## Finding the pressure that gives BP (wurtzite) a chosen lattice parameter a

Calculations with LDA in VASP are used to find the pressure at which BP (wurtzite) has a lattice parameter a of 3.135 Å. A deviation of up to 0.003 Å is accepted. Runs can only be done at 0, 2.5, 5, 7.5 and 10 GPa.

At 10 GPa, the first value is 3.109 Å.
So far the result is too low. It is known that pressure usually shortens the lattice parameters. This points to 5 GPa as the next setting, which gives 3.135 Å.
That lies within the tolerance around the target of 3.135 Å. The search stops here.